### Determination of the share of P replaced by As required for a target lattice parameter b in Au2P3 (C2/m)

For Au2P3 (C2/m), the share of P replaced by As required to bring the lattice parameter b to 15.69 Å, within 0.06 Å, was established by a series of PET-OMat-S calculations with UPET. The search is limited to the values 0, 16.7, 66.7, 83.3 and 100 %, at which calculations can be performed.

The first calculation, performed at 0 %, yielded 14.58 Å. The first run was performed at an end of the range of settings and fell short of the target. The remaining candidates therefore lay on one side only, and the calculation was repeated with 66.7 %, giving 15.46 Å. From a straight line through the two most recent points, the target is expected at about 84 %. The run at 83.3 %, the nearest available setting, yielded 15.55 Å. The direction of the last step was correct, but a larger change was needed. At 100 %, a value of 15.69 Å was found. This is within the tolerance, and the search was therefore ended.

All runs described above are listed in the following table in the order in which they were performed.

| share replaced (%) | b (Å) |
|---|---|
| 0 | 14.58 |
| 66.7 | 15.46 |
| 83.3 | 15.55 |
| 100 | 15.69 |